This search varies the pressure for Fe4Te3S (I4mm). The target is a lattice parameter c of 11.56 Å, give or take 0.05 Å. The calculations use PBE+D3(BJ) in GPAW. The runs are limited to 0, 3, 6 and 12 GPa.

We start at 0 GPa. The result is 12.18 Å.
So far the result is too high. Since pressure usually shortens the lattice parameters, the next run uses 3 GPa. The result is 11.78 Å.
A linear estimate from the last two runs points to about 4.6 GPa. We run at 6 GPa, the closest setting available. The result is 11.54 Å.
This falls within the tolerance of the target value, 11.56 Å. The search ends after three runs.